The search covers 15 crystals that contain antimony and looks for a mean nearest-neighbour distance of 2.4147 Å, allowing 0.0300 Å. Candidates are calculated singly with vdW-DF-C09, using SIESTA. Each candidate's mean atomic mass is already known and serves as a guide. The values are listed below.

```
candidate	structure	mean atomic mass (u)
SnSb	rock salt	120.23
InSb	P4/mmm	118.29
In6SbAsP4	C222	84.12
GeSb2Se4	R3m	90.29
Al6SbAsP4	C222	40.21
Ga6SbAsP4	C222	61.58
Li2BiSbS4	P4/mmm	59.11
InSb3Te6	R3m	124.57
Ga2InSb3	R3	103.26
BaPd2Sb2	P4/mmm	118.74
LiSbSeO	R3m	55.92
GeBiSbTe4	I-4m2	130.54
Li2NbSbO6	R-3	32.45
Mg3Sb2	P-3m1	63.29
BiSb	R3m	165.37
```

Earlier results for crystals that contain antimony indicate that a higher mean atomic mass mostly goes with a larger mean nearest-neighbour distance, and the workflow uses this to choose among the candidates.

The first calculation, for InSb, yields 3.0523 Å. This is too high, so the next candidate should have a lower mean atomic mass. The choice is Al6SbAsP4, whose mean atomic mass is 40.21 u, and it gives 2.4279 Å. With this value the crystal meets the requirement, and no further candidates need to be calculated.